I want to find the thickness of a hydrogen-capped film with (001) faces at which SiGe (C2/c) has a minimum direct gap of 1.53 eV, within 0.06 eV. For this, I run HSE06@PBE calculations in GPAW 26.7.0. All structures used here had first been relaxed with PBEsol. My calculations are restricted to the settings 5.6, 8.3, 11.1 and 13.9 Å, so I cannot evaluate any value in between.

At 5.6 Å, the first calculation yields 2.84 eV. 11.1 Å is my second choice: the first run sat at one end of the available settings and returned a value that was too high, so the remaining options all lie on one side. The run with 11.1 Å gives 1.75 eV. Moving in the same direction, I run next at 13.9 Å and obtain 1.56 eV. The result lies within the tolerance. I end the search after three runs.